Which shear strain between [001] and [110] gives SrCd (CsCl type) a mean nearest-neighbour distance of 3.3463 Å within 0.0030 Å? Runs with LDA in GPAW answer this. Calculations can be run at 0, +1.12, +2.25 and +3.38 % and at no other settings.

At 0 % the value is 3.3821 Å.

+2.25 % is tried next, as the first run, made at the outermost setting, came out too high and left settings on one side only. Result: 3.3463 Å.

The search is complete after two runs, as this result lies within tolerance.